The lattice parameter a of AlRh (CsCl type) is to be brought to 2.964 Å, within 0.001 Å. The required pressure is found by runs with PBEsol, done in the unnamed code. Runs are possible only at 0, 1.5, 3, 4.5 and 6 GPa.

The first run is made at 0 GPa. It gives 2.972 Å. The present value is too high. The side to search is set by a known relation: pressure usually shortens the lattice parameters. Accordingly 3 GPa is used. It yields 2.958 Å. The last two runs are joined by a straight line. It meets the target at about 1.7 GPa. At 1.5 GPa, the nearest setting, 2.965 Å is found. This is within the tolerance, and the search ends.

For reference, the runs are tabulated below in the sequence in which they were performed.

| pressure (GPa) | a (Å) |
|---|---|
| 0 | 2.972 |
| 3 | 2.958 |
| 1.5 | 2.965 |